The share of Li replaced by Ni at which the lattice parameter a of LiH (rock salt) equals 3.996 Å within 0.003 Å is sought. Calculations are carried out with PBE in SIESTA. Calculations can be performed only at 0, 3.7, 6.25 and 12.5 %.

The first run is made at 6.25 % and gives 3.990 Å. Because a single run gives no indication of how the setting should be changed to raise the value, a second run is performed at 0 %. The result is 4.028 Å. The runs at 0 % and 6.25 % lie on either side of the target, so an intermediate setting of 3.7 % is used. This gives 4.007 Å. A setting within the tolerance is not found. The results for the adjacent settings 3.7 % and 6.25 % lie on either side of the target of 3.996 Å, each outside the tolerance. Of the two, 6.25 % is closer, at 3.990 Å. The target is estimated to be reached at about 5.4 % by a straight line between them.